At which biaxial strain in the (0001) plane does Al2AsP (R-3m) have a density of states near the Fermi level of 0.330 states/eV per atom? A deviation of up to 0.004 states/eV per atom is accepted. The search uses revPBE calculations run in GPAW. Runs are possible only at the following settings: -1, 0, +1 and +2 %.

Run 1: +2 %. Result: 0.391 states/eV per atom. Run 1 used the outermost setting. The value was above the target. Settings past this end do not exist. The search therefore continues inward with 0 %. This run gives 0.330 states/eV per atom. The target of 0.330 states/eV per atom is met within the tolerance. The search stops here.